This section determines which pressure brings the lattice parameter a of WMoSe2S2 (P3m1) to 3.2638 Å within 0.0010 Å, using GFN1-xTB in tblite. Calculations are available only at 0, 0.5, 1, 1.5 and 2 GPa.

The first run, at 0 GPa, gives 3.2665 Å.

So far the value is too high. It is known that pressure usually shortens the lattice parameters. The next run accordingly used 0.5 GPa and obtained 3.2594 Å. The search ends without a suitable setting. The target 3.2638 Å lies between the results for the neighbouring settings 0 GPa and 0.5 GPa, but neither falls within the tolerance. The closest is 0 GPa, with 3.2665 Å, and a straight line between the two results reaches the target at about 0.19 GPa.